Task: find the share of As replaced by Sb at which the density of Al5GaAs6 (Pmm2) reaches 4.38 g/cm³, within 0.02 g/cm³. Calculations use r2SCAN in VASP. Runs are possible at 0, 33.3, 66.7, 83.3 and 100 % only.

We begin at 33.3 % and get 4.16 g/cm³. That is too low. One run does not show which way to go, so a second run is made at 83.3 %. It gives 4.35 g/cm³. Right direction, too small a step. We go on to 100 %. Result: 4.39 g/cm³. The result is close enough to 4.38 g/cm³. The search ends here, after three runs. Interpolated estimate for exactly 4.38 g/cm³: about 95.8 %.